This memo sets out a search among 8 films that contain tantalum for a density of states near the Fermi level of 0.52 states/eV per atom within 0.02 states/eV per atom, calculating one candidate at a time with PBEsol in the unnamed code. Earlier calculations give the following values of mean nearest-neighbour distance for the candidates.

```
candidate	crystal structure	film	mean nearest-neighbour distance (Å)
TaW2Si6(100)	C2/m	4.0 Å	2.43
Ta10NiRuW8(110)	–	9 Å, Ni at the surface	2.67
TaVO4(010)	Cmmm	13.3 Å	1.95
Ta2W2CN3(11-20)	P3m1	7.3 Å	2.10
Ta2CS(11-20)	–	8 Å, C at the surface	2.23
Ta18Al19Si2(10-11)	–	13 Å, Si at the surface	2.62
TaW(100)	–	8 Å, Ta at the surface	2.67
TaAsP(010)	C2/m	10.0 Å	2.44
```

In films that contain tantalum, earlier calculations show the density of states near the Fermi level tending to be higher when the mean nearest-neighbour distance is larger. Candidates are chosen with this in mind.

We began with TaW2Si6(100), which gives 0.92 states/eV per atom. Being too high, this points towards a smaller mean nearest-neighbour distance. The candidate TaVO4(010), with a mean nearest-neighbour distance of 1.95 Å, gives 0.53 states/eV per atom. This crystal meets the requirement, and no further candidates need checking.